Which of 14 crystals that contain indium has an estimated Vickers hardness of 4.93 GPa, within 0.10 GPa? To answer this, we calculate the estimated Vickers hardness with PET-MAD-S 1.6+D3(BJ) in UPET, one candidate at a time.

We begin with what is already known. Earlier calculations provide the formation energy for every candidate, and these values are collected here.

```
candidate          formation energy (eV/atom)
Ga2In2SbAs2P (C2)                     -0.3375
Ga2InSb3 (Imm2)                       -0.2018
AlGa3In2AsP5 (P1)                     -0.4719
In5As3P2 (Imm2)                       -0.3630
GaIn4As5 (Imm2)                       -0.3726
Ga3In2Sb5 (I-4m2)                     -0.1943
In6Sb2As3P (Pmm2)                     -0.2938
Ga3InP4 (P-43m)                       -0.4562
In4SbAs3 (Amm2)                       -0.3069
Al2Ga2InSb5 (Cm)                      -0.2084
In2SbP (R3m)                          -0.2273
In5As3P2 (R3m)                        -0.3598
Al2InAsP2 (P3m1)                      -0.5504
GaInAs2 (Amm2)                        -0.3879
```

The choice is guided by earlier results for crystals that contain indium. In these, a higher formation energy mostly comes with a lower estimated Vickers hardness. We begin with In6Sb2As3P. Its estimated Vickers hardness comes out as 3.68 GPa. Below the target: a lower formation energy is needed, and GaInAs2, at -0.3879 eV/atom, gives 4.92 GPa. That is close enough to 4.93 GPa, and the search ends with this crystal.